This section finds the pressure giving LaYAl2O6 (Imm2) a volume per atom of 10.17 Å³, within 0.03 Å³, using SevenNet-0 calculations in SevenNet 0.13.0. Runs exist for 0, 3, 6, 9 and 12 GPa only. Other settings are not covered.

Run 1: 0 GPa, result 10.81 Å³. Value so far: too high. Physically, pressure lowers the volume per atom. The search therefore moves to 6 GPa, with the result 10.47 Å³. The last two runs, joined by a straight line, give an estimate of 11.3 GPa. At 12 GPa, the nearest setting available, the result is 10.18 Å³. The result matches 10.17 Å³ within the tolerance. The search ends after three runs.